### A survey of films that contain silicon in search of a wanted work function

Which of 17 films that contain silicon has a work function of 3.2 eV, within 0.1 eV? We answer this by calculating candidates one by one with PBEsol in GPAW. For each candidate the mean nearest-neighbour distance is already known from earlier calculations. These values are collected below.

| candidate | crystal structure | film | mean nearest-neighbour distance (Å) |
|---|---|---|---|
| W2MoSi5As(100) | – | 12 Å, As at the surface | 2.5188 |
| NiRuSiGe(001) | P2_1 | 4.7 Å | 2.3073 |
| Si7C(11-20) | P3m1 | 5.4 Å | 2.1661 |
| Si2GeC(110) | Pmn2_1 | 9.2 Å | 2.0061 |
| NiRu2Si2Ge(110) | P4/mmm | 8.4 Å | 2.4443 |
| TiPdSi2(010) | P2_1/m | 7.0 Å | 2.4177 |
| Ti2NiIrSi2(100) | Pmn2_1 | 5.6 Å | 2.3761 |
| SiC(11-20) | P3m1 | 4.6 Å | 1.6841 |
| Ti2SiGe(11-20) | P-6m2 | 5.2 Å | 2.5122 |
| Ti2Si3Ge(100) | C2 | 4.2 Å | 2.4685 |
| TiTaSi2Ge2(100) | C2 | 4.3 Å | 2.5455 |
| TiSi2(001) | Cmcm | 3.6 Å | 2.4461 |
| NiSi(100) | Pnma | 7.7 Å | 2.2652 |
| V4Co5Si6(110) | – | 9 Å, V at the surface | 2.2917 |
| VNiSi(110) | half-Heusler | 9.6 Å | 2.3044 |
| Ti2SiGe3(001) | P2/c | 8.7 Å | 2.5611 |
| SrSi2(100) | I4_1/amd | 8.8 Å | 2.5863 |

Earlier results for films that contain silicon show that those with a larger mean nearest-neighbour distance mostly have a smaller work function. This guides the choice of the next candidate.

For Ti2SiGe(11-20), the first candidate, the result is 3.9 eV. This is too high, so we turn to a crystal with a larger mean nearest-neighbour distance: Ti2SiGe3(001), with 2.5611 Å. It gives 4.0 eV. Here the rule of thumb fails: Ti2SiGe3(001) lies further from the target, which shows that the mean nearest-neighbour distance is not the only factor. Being above the target, this points to a larger mean nearest-neighbour distance, so we try SrSi2(100) at 2.5863 Å. It yields 3.2 eV. That settles the search: this crystal is the one that was looked for.